**Searching among films with (11-20) faces that contain selenium for a target ionisation energy**

Calculations with r2SCAN in VASP are used to identify which of 10 films with (11-20) faces that contain selenium has an ionisation energy of 6.27 eV, to within 0.05 eV. They are done one candidate at a time.

For each candidate, the mean nearest-neighbour distance has already been calculated. These values are collected in the following table.

| candidate | crystal structure | film | mean nearest-neighbour distance (Å) |
|---|---|---|---|
| Pb5Se2S3(11-20) | R-3m | 4.2 Å | 2.75 |
| CdSe(11-20) | wurtzite | 8.6 Å | 2.60 |
| Pb3Se2S(11-20) | P-3m1 | 8.5 Å | 2.80 |
| MgCd2Te2Se(11-20) | P3m1 | 6.7 Å | 2.67 |
| Cd2SeS(11-20) | P3m1 | 6.3 Å | 2.53 |
| Be4CdSe2S3(11-20) | R3m | 3.6 Å | 2.08 |
| ZnHgSe2(11-20) | P3m1 | 6.2 Å | 2.46 |
| Cd4Te2SeS(11-20) | R3m | 11.0 Å | 2.65 |
| ZnCdSe2(11-20) | P3m1 | 4.1 Å | 2.43 |
| CdHgSeS(11-20) | P3m1 | 8.5 Å | 2.53 |

Earlier results for films with (11-20) faces that contain selenium show that those with a larger mean nearest-neighbour distance mostly have a lower ionisation energy. This guides the choice of the next candidate. For CdSe(11-20), taken first, the result is 6.12 eV. Too low. We move to a smaller mean nearest-neighbour distance and take Cd2SeS(11-20), whose mean nearest-neighbour distance is 2.53 Å. The result is 6.18 eV. A linear estimate from the last two results suggests a mean nearest-neighbour distance of about 2.42 Å. The closest remaining candidate is ZnCdSe2(11-20), at 2.43 Å, which yields 6.25 eV. This agrees with the target of 6.27 eV within the tolerance, which identifies the crystal sought after three runs.